Which of the crystals of space group P-3m1 that contain tellurium has the wanted density

Question: which of 13 crystals of space group P-3m1 that contain tellurium has a density of 6.611 g/cm³, within 0.070 g/cm³? The density is calculated with rVV10 in the unnamed plane-wave code, one candidate at a time. Known mean atomic mass for each candidate:

```
candidate    mean atomic mass (u)
GeBi2Sb2Te7                135.61
PtSn3Te8                   131.00
Ga2Sn2Te5                  112.76
Ga2GeBi2Te7                126.94
V2Ge2Te5                    98.35
W2Te3Se                    138.24
SnTeSe                     108.43
Ba2Bi2Te5                  147.85
Ge2Bi2Te5                  133.47
GeSnTe4                    116.96
Ge2Sb2Te5                  114.09
Ge2As2Te5                  103.68
BiTe                       168.29
```

Among crystals of space group P-3m1 that contain tellurium, those with a higher mean atomic mass mostly have a higher density. The search uses this. W2Te3Se is calculated first. It gives 9.096 g/cm³. The result is above the target. V2Ge2Te5 has a lower mean atomic mass (98.35 u) and is tried next. It gives 6.007 g/cm³. A straight line through the last two points meets the target near a mean atomic mass of 106.15 u. Among those left, SnTeSe is nearest with 108.43 u. Its result is 5.835 g/cm³. SnTeSe goes against the rule of thumb. Its result is further from the target. The mean atomic mass alone does not decide. The search continues. Since the result is too low, I moved to PtSn3Te8, whose mean atomic mass is higher at 131.00 u, and this gives 7.031 g/cm³. A linear estimate from the last two results gives a mean atomic mass of about 123.07 u. The nearest candidate left is Ga2GeBi2Te7 (126.94 u). Result: 6.656 g/cm³. That matches 6.611 g/cm³. Search done after five runs.